HfWMoN3 (Imm2): pressure required for a given lattice parameter b

At which pressure does the lattice parameter b of HfWMoN3 (Imm2) come to 3.8867 Å, within 0.0020 Å? This is determined by calculations with PET-OMat-S in UPET 0.3.1. Only 0, 2.5, 5 and 7.5 GPa are available as settings for the runs.

Starting at 0 GPa, the result is 3.9211 Å. Status: the value is too high. It is known that pressure usually shortens the lattice parameters. Setting 2.5 GPa lies on the side this indicates, and its result is 3.9085 Å.

By a linear estimate the target lies at about 6.8 GPa. The nearest setting, 7.5 GPa, is run next and gives 3.8875 Å. The search ends here, since the result is close enough to the target. Total: three runs.